Among 11 crystals of three elements, one with an effective electron mass of 0.835 mₑ (tolerance 0.030 mₑ) is wanted. Candidates are calculated singly with PBEsol+U in VASP. Structures come from an earlier relaxation with PBEsol. Known values of band gap from earlier calculations are collected here for all candidates.

```
candidate,structure,band gap (eV)
Mg3FeF8,Cmmm,3.60
MgTiO3,Imma,2.53
LiCrO2,C2/m,2.88
Zn7Se2S5,I-4m2,2.15
Zn5Te3Se2,R3m,0.85
Cu2AuCl3,Cmc2_1,0.72
LiCuS,P4_2/mmc,1.08
CdTiO3,Imma,2.36
SrZrO3,cubic perovskite,3.29
NaCrO2,C2/m,2.73
Al3NO3,R-3m,4.09
```

Earlier results for crystals of three elements show that those with a larger band gap mostly have a larger effective electron mass. This guides the choice of the next candidate.

1. For Zn5Te3Se2, the first candidate, the calculated effective electron mass is 0.112 mₑ.
2. The result is below the target. We move to a larger band gap and try MgTiO3 (2.53 eV), which gives 0.937 mₑ.
3. A straight line through the last two results puts the target at a band gap of about 2.32 eV. Of the remaining candidates, CdTiO3 comes nearest (2.36 eV) and gives 0.440 mₑ.

No untried candidate has a band gap between 2.36 eV and 2.53 eV, which is where the results and the search rule place the wanted crystal. The search therefore stops after three runs. Of all results, the one for MgTiO3 came closest, at 0.937 mₑ.